The mean nearest-neighbour distance of LaIrSi3 (I4mm) should come to 2.535 Å, give or take 0.002 Å. We vary the biaxial strain in the (001) plane and compute the mean nearest-neighbour distance with r2SCAN in the unnamed plane-wave code. Calculations exist for -3, -2, -1 and 0 % and for no other settings.

We start at 0 %. The result is 2.541 Å. The value so far is too high. Since stretching a crystal usually moves its atoms apart, the next setting is -2 %. It gives 2.521 Å. A straight line through the last two points gives about -0.6 %. The nearest available setting is -1 %. It yields 2.531 Å. We found no setting within the tolerance. The target of 2.535 Å lies between the values for -1 % and 0 %. Of these, -1 % is closer, at 2.531 Å. Interpolating between the two gives roughly -0.6 %.